The task was to determine the pressure that brings the effective hole mass of PbAs2S4 (Pnma) to 0.59 mₑ within 0.02 mₑ. I used LDA in VASP for this. The calculations used crystal structures that had previously been relaxed with PBE. Please keep in mind that the runs are restricted to 0, 2, 4 and 8 GPa.

The calculation at 0 GPa, the first of the series, gave 0.81 mₑ. With the extreme setting of the first run giving too high a result, every remaining candidate lay on a single side of it. Of these, 2 GPa was tried next, and the calculation returned 0.69 mₑ. Drawing a straight line through the last two results, one arrives at about 3.7 GPa. The closest setting available is 4 GPa, and it gave 0.62 mₑ. Since the last step helped but did not go far enough, I continued to 8 GPa, which gave 0.53 mₑ. No setting meets the requirement. The target of 0.59 mₑ lies between the results for 4 GPa and 8 GPa, which are neighbouring settings, but neither result is within the tolerance. The closer of the two is 4 GPa, with 0.62 mₑ. A straight line between the two results reaches 0.59 mₑ at about 5.3 GPa.